Among 11 crystals that contain vanadium, one with a density of 5.938 g/cm³ within 0.080 g/cm³ is sought. Candidates are calculated one after another using PBE in the unnamed plane-wave code. The candidates and their previously known mean atomic mass are as follows.

```
candidate,mean atomic mass (u)
TiVO4 (P2_1/c),27
HfTi2VSe8 (Pmmm),80
TiVO4 (Imm2),27
Sc2V2SiGe (P4mm),49
TaVO5 (C2/m),45
ErVO4 (I4_1/amd),47
HfTi2VSi4 (Pmm2),55
V2CoNiGe2 (P-4m2),61
V3WSi8 (Immm),47
VNCl (Cmmm),33
VGe2SbO6 (Amm2),41
```

In earlier work on crystals that contain vanadium, crystals with a higher mean atomic mass were mostly found to have a higher density. The search uses this tendency to select candidates.

1. The first candidate is VNCl, with a density of 4.014 g/cm³.
2. A result below the target calls for a crystal with a higher mean atomic mass. The next candidate, V2CoNiGe2 (61 u), gives 7.095 g/cm³.
3. A linear estimate from the last two results puts the target near a mean atomic mass of 50 u. The nearest remaining candidate is Sc2V2SiGe, at 49 u, which yields 4.781 g/cm³.
4. A straight line through the last two results places the target at a mean atomic mass of about 55 u. Of the remaining candidates, HfTi2VSi4 comes closest (55 u) and gives 5.919 g/cm³.

This crystal thus meets the target of 5.938 g/cm³ within the tolerance and ends the search after four runs.